Question: at which share of Ge replaced by Si does the lattice parameter c of Ge3C (P-4m2) reach 5.2689 Å, within 0.0100 Å? Calculations with PET-OMAD-S in UPET answer it. We can run at 0, 33.3, 66.7, 83.3 and 100 % only.

A first run at 100 % yields 5.0593 Å. The opening run took the outermost setting and fell short of the target. This leaves a single direction open. Moving to 83.3 % gives 5.0902 Å. The last step moved toward the target but fell short, so the next run is at 66.7 %, further on. It gives 5.1254 Å. The last step went the right way but not far enough, so the next run goes further, to 33.3 %: 5.1764 Å. The step helped but was too small, so 0 % is tried next and gives 5.2682 Å. This is within tolerance of the target, so the search ends.